The aim here is to find the biaxial strain in the (100) plane at which Al2GaN3 (I4/mmm) has a Debye temperature of 1011 K, within 3 K. The calculations use PBEsol in Quantum ESPRESSO 7.5. Keep in mind that results exist only at -2.25, -1.5, -0.75 and 0 %.

Starting at -0.75 %, we get 991 K.

This is too low. A single run can't tell us which way to move, so the next run is at 0 %, giving 973 K.

Going by a straight line through the last two runs, the target should be at about -1.58 %. Running at the nearest setting, -1.5 %, gives 1009 K.

That counts as a match for the target, and the search ends here after three runs.

Here are all the runs described above, in the order they were made.

| strain (%) | elastic Debye temperature (K) |
|---|---|
| -0.75 | 991 |
| 0 | 973 |
| -1.5 | 1009 |